We look for the biaxial strain in its plane that gives NbWS4 (single layer) a maximum zone-centre phonon frequency without LO shift of 413 cm⁻¹, within 2 cm⁻¹. Each run is a PET-OMat-S calculation in UPET. Runs were possible at a fixed set of settings only. These were -1.5, 0, +1.5 and +3 %.

The search begins at +3 %, with a result of 386 cm⁻¹.

With 0 %, the value is 412 cm⁻¹. This setting comes next because the first run, at one end of the range, gave a value that was too low. Only one side was left to try. That meets the target of 413 cm⁻¹, so the search is over.